The task: find the biaxial strain in the (0001) plane at which LaCuO2 (R-3m) has a band gap of 2.27 eV, within 0.02 eV. We calculate with PBEsol in the unnamed plane-wave code. The answer has to come from a fixed set of settings, because runs are possible only at -2.4, -1.2, 0, +1.2 and +2.4 %.

We begin at 0 %, which gives 2.38 eV.

The value lies above the target. A single run gives no direction, so we add a second run at -2.4 %, which gives 2.53 eV.

We fit a straight line to the last two runs and read off about +1.8 %. The run at +1.2 %, nearest to that, gives 2.26 eV.

This result meets the target within the tolerance, and the search ends.